A band gap of 3.627 eV, within 0.200 eV, is the target of this search among 12 crystals that contain silicon. For each candidate, the band gap is obtained from a separate PBE calculation in Quantum ESPRESSO. Relaxed structures from PBEsol served as input for the calculations reported here.

The following table gives the known mean atomic mass of every candidate.

| candidate | structure | mean atomic mass (u) |
|---|---|---|
| Si3GeC4 | P3m1 | 25.6 |
| Mg2SiGeO6 | Cc | 24.5 |
| Co3PdSi4 | R3 | 49.4 |
| Ni2SiGe | P2_1/m | 54.5 |
| TiPtSi | Pnma | 90.3 |
| Hf2SiN4 | I-42d | 63.0 |
| Ti3TaZn2Si2 | Fmm2 | 63.9 |
| RuSi | P2_13 | 64.6 |
| Zr2Hf2SiGe3O16 | P-4m2 | 43.4 |
| Mg2SiGeO6 | R3 | 24.5 |
| Si3Ge2SnN8 | Pm | 32.9 |
| SiGeN2O | Cm | 28.9 |

In earlier results for crystals that contain silicon, the band gap is mostly smaller when the mean atomic mass is higher. The selection of candidates is based on this.

For Si3Ge2SnN8, the first candidate, the calculated band gap is 2.552 eV. A lower mean atomic mass is sought in the next candidate because the last result lies below the target. This leads to Mg2SiGeO6 (Cc), with 24.5 u, which gives 3.687 eV. This is within the tolerance around the target of 3.627 eV, so this crystal is the one sought. The search is ended after two runs.